You vary the biaxial strain in its plane for Sb2Te3 (single layer) until its film height comes to 7.11 Å within 0.02 Å. The calculations run in GPAW 26.7.0 with PBEsol. Only the settings 0, +1.5, +3 and +6 % are available for runs.

Run one uses +6 % and returns 6.89 Å. Since the first run sits at an end of the available range and falls short of the target, the search continues on the one side that is left. The next run uses +3 % and gives 7.11 Å. That meets the target within the tolerance. The search ends here, after two runs.